Pressure and the lattice parameter c of Zr2HfTiO8 (Cm)

At which pressure does the lattice parameter c of Zr2HfTiO8 (Cm) reach 7.88 Å, within 0.01 Å? Calculations with PBE in VASP 6.6.1 answer this. The calculations can be done at 0, 4, 8 and 12 GPa only.

We start at 8 GPa. The result is 7.85 Å. The value so far is too low. It is known that pressure usually shortens the lattice parameters. The next run therefore used 0 GPa and gave 7.92 Å. A linear estimate from the last two runs points to about 4.6 GPa. We run the closest setting, 4 GPa, and get 7.89 Å. This is within the tolerance, and the search ends.